We want the biaxial strain in the (0001) plane that brings the mean nearest-neighbour distance of Si3Sn2C (P3m1) to 2.206 Å, with a tolerance of 0.001 Å. To find it, we run calculations with LDA in CP2K 2026.2 at several settings. For this exercise, a calculation can be done at 0, +1.5, +3 and +4.5 %, but not in between or beyond these values.

Our first try is at 0 %, and it comes out at 2.190 Å.

With the result too low, we use a piece of physics: stretching a crystal usually moves its atoms apart. That puts the next setting at +3 %, and the calculation gives 2.207 Å. That is within the tolerance of the target, so no further runs are needed.